Here the biaxial strain in the (001) plane is varied until the minimum direct gap of ZrS3 (P2_1/m) comes to 1.563 eV, allowing 0.020 eV either way. Each run is an r2SCAN+D3(BJ) calculation in the unnamed code. Only the following settings can be run: -2, -1, 0, +1 and +2 %.

Starting at -2 %, the calculation gives 1.306 eV.
The first run used a setting at one end of the range, and its value came out too low. That leaves only the settings on one side, so the next run uses -1 %. It gives 1.464 eV.
Drawing a straight line through the last two points puts the target near -0.4 %. I used 0 %, the closest available setting, and got 1.553 eV.
That counts as a match for the target, and the search is finished after three runs.

To keep track, this table collects each run mentioned above in chronological order.

\begin{tabular}{lr}
\hline
strain (\%) & minimum direct gap (eV) \\
\hline
-2 & 1.306 \\
-1 & 1.464 \\
0 & 1.553 \\
\hline
\end{tabular}